# Volume per atom of Co6WMo (P-6m2) as a function of biaxial strain in the (11-20) plane

For Co6WMo (P-6m2), the biaxial strain in the (11-20) plane is varied until the volume per atom is within 0.02 Å³ of 11.37 Å³. The runs use PET-OMat-S in UPET. The available settings are limited to -0.8, 0, +0.8 and +1.6 %.

The first run, at 0 %, gives 11.48 Å³. The value so far is too high. Since stretching a crystal usually gives it more volume, the next setting is -0.8 %, which gives 11.36 Å³. This run is within the tolerance. No further settings are tried. The exact target of 11.37 Å³ lies at about -0.733 % when interpolated between the runs.